Task: set the share of Si replaced by Ge so that the lattice parameter b of ZrHfCo4Si4 (Cmmm) is 9.887 Å, within 0.010 Å. Method: MACE-MPA-0. Program: MACE 0.3.16. The choice of setting is limited to 0, 25, 50, 75 and 100 %.

Run 1 is at 75 %. It gives 9.857 Å.
The result lies below the target. A second run at 100 % is needed to find the direction. It gives 9.926 Å.
Between 75 % and 100 % there is no further setting. The target 9.887 Å lies between their results. Neither is within the tolerance. We report 75 % as the closest, with 9.857 Å. A straight line through the two results gives about 86 %.